Determination of the biaxial strain in the (110) plane at which Ga3SbP2 (I-4m2) reaches a target minimum direct gap

Objective: find the biaxial strain in the (110) plane at which the minimum direct gap of Ga3SbP2 (I-4m2) reaches 1.178 eV within 0.020 eV. Each run is an HSE06@PBE calculation in GPAW. Structures used in these calculations had been relaxed with PBEsol. Runs are available only at the following settings: -4.5, -3, -1.5 and 0 %.

At 0 %, the calculated value is 1.232 eV. The first run used a setting at one end of the available range and gave a value above the target. Only settings on one side remain. The next run uses −3 % and gives 1.054 eV.

The last two results, joined by a straight line, put the target near −0.9 %. The run is made at −1.5 %, the closest available setting, and gives 1.165 eV. This meets the target: at −1.5 % the value is 1.165 eV. The search used three runs.